Among 11 crystals of two elements, we are looking for one with a maximum atomic spin moment of 1.668 μB, within 0.070 μB. We compute the maximum atomic spin moment for one crystal after another, using LDA in FLEUR. Before any of this, the structures had already been relaxed with PBE.

Earlier calculations give us the density of states near the Fermi level of every candidate, as listed here:

```
candidate   structure  DOS within 0.2 eV of the Fermi level (states/eV per atom)
MnB2           P6/mmm                                                        0.3
FeRu        CsCl type                                                        1.4
CoO         rock salt                                                        2.1
Co2Ru            C2/m                                                        1.6
Fe5Ni            Cmmm                                                        1.3
Co2Ir            C2/m                                                        1.5
Co2Cu          I4/mcm                                                        1.2
Fe3Pt      Cu3Au type                                                        1.3
HfV           WC type                                                        1.6
Ce2Sb          I4/mmm                                                        4.1
Ni2Pd           P-3m1                                                        1.8
```

To choose the next candidate, we lean on earlier results for crystals of two elements, which show that those with a higher density of states near the Fermi level mostly have a smaller maximum atomic spin moment.

We start with Ni2Pd, and its maximum atomic spin moment comes out as 0.733 μB. As the result falls short of the target, MnB2, with a lower density of states near the Fermi level of 0.3 states/eV per atom, is calculated next and gives 1.708 μB. This is the one, so we stop the search here.